Candidates: 10 crystals that contain selenium. Target band gap 2.511 eV ± 0.070 eV. One calculation per candidate, WC, Elk 10.4.9. Crystal structures were relaxed with PBEsol before these calculations.

Listed below: candidates and mean atomic mass (known beforehand).

\begin{tabular}{lr}
\hline
candidate & mean atomic mass (u) \\
\hline
MgBeSe2 (P3m1) & 47.8 \\
Cd4TeSeS2 (P-4m2) & 90.0 \\
ZnSe (zinc blende) & 72.2 \\
GaTlTeSe (P4mm) & 120.2 \\
TaCu3Se2S2 (Cmm2) & 74.2 \\
HgPbSe (P4/nmm) & 162.3 \\
BaSe (rock salt) & 108.2 \\
Ge3TeSeS (Cm) & 76.1 \\
Pb2SeS (P3m1) & 131.4 \\
NaYSe2 (R-3m) & 67.5 \\
\hline
\end{tabular}

Earlier results for crystals that contain selenium show that a higher mean atomic mass mostly goes with a smaller band gap. This guides the choice of candidates here.

The first candidate, Ge3TeSeS, gives 0.292 eV. To bring the result up, MgBeSe2 is calculated next, with a lower mean atomic mass of 47.8 u. It gives 2.532 eV. Accepted as the crystal looked for. Total: two runs.